Share of N replaced by C needed for a given density of states near the Fermi level in Zr3HfN4 (Cmmm)

At which share of N replaced by C does Zr3HfN4 (Cmmm) reach a density of states near the Fermi level of 0.277 states/eV per atom, within 0.008 states/eV per atom? Runs with optB88-vdW in CP2K answer this. The grid of settings is fixed at 0, 25, 50, 75 and 100 %, so every run has to use one of these.

The starting run, at 50 %, yields 0.253 states/eV per atom. The value is below target. To find the direction, a second run at 0 % gives 0.326 states/eV per atom. The last two runs put the target at about 34 % on a straight line. The closest setting, 25 %, gives 0.278 states/eV per atom. This result is close enough to 0.277 states/eV per atom, and the search ends.